Runs with PBE in SIESTA are used to locate the biaxial strain in the (100) plane at which the maximum atomic spin moment of CrAs (Pnma) equals 2.66 μB, within 0.01 μB. Only the following settings are open for runs: -2.4, -1.6, -0.8 and 0 %.

At −0.8 % the first run gives 2.69 μB.
Too high. One run does not show which way to go, so a second run at 0 %: 2.72 μB.
A linear estimate gives about −1.60 %. Run at −1.6 %, nearest possible: 2.66 μB.
The target was 2.66 μB, and this result is within tolerance. Done.